Using SevenNet at the SevenNet-l3i5 level, we search for the biaxial strain in the (100) plane at which Co5Pd3 (Pm) attains a density of 10.01 g/cm³, to within 0.01 g/cm³. The search is restricted to the discrete settings -1, -0.5, 0, +0.5 and +1 %.

An initial run at 0 % yields 9.92 g/cm³. The present value is too low. Because stretching a crystal usually lowers its density, the appropriate next setting is -0.5 %, and this yields 9.96 g/cm³.

From a linear estimate through the last two points, the target should lie at roughly -1.12 %. At -1 %, the closest available setting, we obtain 10.01 g/cm³. The result agrees with 10.01 g/cm³ to within the tolerance, so the search ends here, after three runs in total.